The aim is to identify, among 12 crystals of four elements, one whose transverse speed of sound equals 1.862 km/s within 0.090 km/s. Each candidate is calculated separately in SevenNet 0.13.0 using SevenNet-0. Previous calculations give the following values of the mean nearest-neighbour distance for the candidates.

| candidate | structure | mean nearest-neighbour distance (Å) |
|---|---|---|
| Cd4Te2SeS | Pm | 2.678 |
| HfTi2NbO8 | Cmm2 | 1.999 |
| Y2HfGeO7 | Cm | 1.926 |
| Mn2Fe2Co3Pt7 | P4mm | 2.643 |
| Cu3Ag3Au2Sn4 | P2/m | 2.761 |
| LuScSi2O7 | C2/c | 1.734 |
| TiTaVN3 | P-6 | 2.033 |
| SiGeSn2O8 | I-4m2 | 1.775 |
| Mg2ZnCd3Se6 | P2/m | 2.643 |
| Ba3Nb2SnO9 | P-3m1 | 2.255 |
| Ba3NbSn2O9 | P-3m1 | 2.256 |
| Ti2RuBiO6 | R3 | 2.032 |

In earlier results for crystals of four elements, those with a larger mean nearest-neighbour distance have, for the most part, a lower transverse speed of sound. The selection of candidates takes this into account.

Calculated first, HfTi2NbO8 gives a transverse speed of sound of 3.696 km/s. With the value too high, Cd4Te2SeS is chosen next for its larger mean nearest-neighbour distance of 2.678 Å. The calculation returns 1.379 km/s. Too low. The search turns to Mn2Fe2Co3Pt7, whose mean nearest-neighbour distance of 2.643 Å is smaller, and finds 1.817 km/s. This crystal therefore meets the target of 1.862 km/s within the tolerance and is the one sought.